Finding the share of Y replaced by Sc that gives Cs2YAsSe (P-6m2) a chosen lattice parameter a

This section asks what share of Y replaced by Sc brings the lattice parameter a of Cs2YAsSe (P-6m2) to 4.658 Å. A tolerance of 0.010 Å applies, and the calculations use PET-OMAD-S in UPET 0.3.1. The accessible settings are limited to 0, 33.3, 66.7 and 100 %.

At 66.7 %, the first calculation gives 4.579 Å.

The value so far falls short of the target. To find the direction, a second run is made at 0 %, which gives 4.734 Å.

The last two runs define a straight line that meets the target at roughly 33 %. The setting 33.3 % lies closest to this. It gives 4.655 Å.

This lies within the tolerance of the target, and the search ends.